At which biaxial strain in the (0001) plane does the minimum optical phonon frequency of LiAlO2 (R-3m) come to 219.31 cm⁻¹, within 2.00 cm⁻¹? Calculations with PBE in the unnamed code answer this. Runs are possible at -2.4, -1.2, 0, +1.2 and +2.4 % only.

The first run, at 0 %, gives 230.84 cm⁻¹.

Too high so far. Since one run cannot show the direction, the search tries −2.4 % next, which gives 254.96 cm⁻¹.

By a linear estimate from the last two runs, the target lies at about +1.1 %. At the nearest setting, +1.2 %, the result is 218.68 cm⁻¹.

The value falls within the tolerance of the target, which ends the search.